**Biaxial strain in the (001) plane needed for a chosen density in AlGaIn2N4 (Cm)**

This search finds the biaxial strain in the (001) plane for which the density of AlGaIn2N4 (Cm) equals 6.03 g/cm³ within 0.01 g/cm³. Calculations: PBEsol, VASP 6.6.1. The available settings are 0, +0.8, +1.6 and +2.4 %. No other settings can be run.

First run: 0 %, giving 6.08 g/cm³. The current value is too high, and stretching a crystal usually lowers its density. We therefore try +0.8 % and get 6.02 g/cm³. That matches 6.03 g/cm³ within the tolerance, and the search is done.